Finding the strain along [010] under uniaxial stress that gives TiAl2 (Cmmm) a target mean nearest-neighbour distance

This search asks at which strain along [010] under uniaxial stress the mean nearest-neighbour distance of TiAl2 (Cmmm) reaches 2.7224 Å, within 0.0020 Å. PBE calculations in VASP 6.6.1 answer it. For this question, the data set offers runs at -2, -1, 0, +1 and +2 % and nowhere else.

Starting at 0 %, the calculation gives 2.7306 Å.

The current value is too high, and stretching a crystal usually moves its atoms apart. The search therefore continues with −1 %, where it finds 2.7227 Å.

The target, 2.7224 Å, is reached within the tolerance, and the search stops.